We search 10 crystals of space group P3m1 for a minimum optical phonon frequency of 83 cm⁻¹, within 4 cm⁻¹. Candidates are calculated one by one with PBE+D3(BJ) in VASP. Earlier calculations give the volume per atom of each candidate:

\begin{tabular}{lr}
\hline
candidate & volume per atom (Å³) \\
\hline
ZnPbNCl & 22.6 \\
GdAlO3 & 12.3 \\
RhAsI & 21.9 \\
ScInCS & 20.5 \\
Ga3InTeSe3 & 27.0 \\
Hf4SeS7 & 21.9 \\
Pt4SeS7 & 17.6 \\
ZnHgSe2 & 26.0 \\
ZrAsBr & 25.4 \\
GaAlP2 & 20.2 \\
\hline
\end{tabular}

Earlier results for crystals of space group P3m1 link the two properties: a larger volume per atom usually means a lower minimum optical phonon frequency. We use this to choose.

The first candidate is ScInCS. Its minimum optical phonon frequency comes out as 76 cm⁻¹. That is too low. So we take a crystal with a smaller volume per atom: GaAlP2, at 20.2 Å³. It gives 86 cm⁻¹. This is the crystal we looked for.